**Crystals with the fluorite structure: selection by formation energy**

This search covers 8 crystals with the fluorite structure. The target is a formation energy of -0.4140 eV/atom, within 0.1000 eV/atom, calculated with PBEsol in the unnamed plane-wave code for one candidate at a time. Values of volume per atom from prior calculations are available for all candidates:

| candidate | volume per atom (Å³) |
|---|---|
| CuSn2 | 21.74 |
| CeO2 | 13.11 |
| CoGe2 | 14.55 |
| PdSn2 | 22.30 |
| CoSi2 | 12.49 |
| SnO2 | 10.95 |
| RhSn2 | 21.03 |
| CaF2 | 13.27 |

Previous calculations on crystals with the fluorite structure show a tendency for the formation energy to be higher when the volume per atom is larger, and this informs the selection. The search begins with CaF2. Its formation energy is calculated as -3.9563 eV/atom. This is too low, so a crystal with a larger volume per atom is taken next: CuSn2, whose volume per atom is 21.74 Å³. It gives -0.0067 eV/atom. Drawing a straight line through the two latest results gives a volume per atom of about 20.87 Å³. RhSn2, with 21.03 Å³, is closest among those left and yields -0.4483 eV/atom. The crystal therefore meets the requirement, and the search stops after three runs.